### Change in volume per atom among point defects in crystals that contain nitrogen

The aim is to find, among 10 point defects in crystals that contain nitrogen, one with a change in volume per atom of 2.4 % within 0.2 %. Candidates are calculated one after the other with PET-OMAD-S in UPET 0.3.1. Earlier calculations give the distance to the site's neighbours for every candidate, as shown in the following table.

```
candidate	crystal structure	defect	mean distance to neighbours (Å)
NbMoN2	P-6m2	Sn-doped, cell of 36 atoms	2.31
TiN	rock salt	Ga-doped, cell of 32 atoms	2.08
TaNbIn2N4	P-6m2	25% C	2.26
Hf3TiN4	R-3m	C-doped, cell of 32 atoms	2.23
ZrTi2N3	Immm	Bi-doped, cell of 30 atoms	2.36
LiZnN	half-Heusler	Hg-doped, cell of 48 atoms	2.33
YNbN2	P6_3/mmc	Ta-doped, cell of 32 atoms	2.22
GaAlN2	Cm	16.7% Sn	2.06
Al3InN4	Pm	Sc-doped, cell of 32 atoms	2.05
Ti3VC2N2	R3m	25% S	2.49
```

For point defects in crystals that contain nitrogen, earlier results indicate that the change in volume per atom is mostly larger where the distance to the site's neighbours is larger. The choice of candidates follows this.

Starting with Ti3VC2N2 with 25% S, the result is 6.0 %. Above the target, the search moves to a smaller distance to the site's neighbours and takes TaNbIn2N4 with 25% C (2.26 Å). This gives 2.4 %. This crystal satisfies the tolerance and is the one looked for, and the search concludes after two runs.